For SiO2 (rutile), we search for the strain along [110] under uniaxial stress that gives a minimum direct gap of 5.57 eV within 0.02 eV. The runs use RPBE in ABINIT 10.8.3. We used structures relaxed with PBEsol. Calculations are available only at -2, -1, 0, +1 and +2 %.

A first run at 0 % yields 5.40 eV. This is too low. One run does not show which way to go. A second run at +1 % gives 5.31 eV. A linear estimate from the last two runs gives about −1.9 %. We run at −2 %, the closest setting, and obtain 5.57 eV. It matches the target of 5.57 eV within the tolerance. No further runs are needed.